Adjusting biaxial strain in the (001) plane to reach a target volume per atom in AgBr (zinc blende)

This search looks for the biaxial strain in the (001) plane that brings the volume per atom of AgBr (zinc blende) to 31.495 Å³ within 0.005 Å³. All runs use PBE in VASP. The available settings are 0, +0.5, +1 and +1.5 %, and runs at settings in between are not possible.

At 0 %, the first result is 31.391 Å³. At present the value is too low. Physics tells us that stretching a crystal usually gives it more volume, so +0.5 % comes next. Its result is 31.435 Å³. Using a straight line through the two latest results gives about +1.18 %, and the run at +1 %, the nearest setting, gives 31.472 Å³. A straight line through the last two runs reaches the target at about +1.31 %. The nearest available setting is +1.5 %, which gives 31.498 Å³. That is close enough to 31.495 Å³, and the search stops after four runs.

For reference, all runs carried out so far are collected here in the order they were made.

| strain (%) | volume per atom (Å³) |
|---|---|
| 0 | 31.391 |
| 0.5 | 31.435 |
| 1 | 31.472 |
| 1.5 | 31.498 |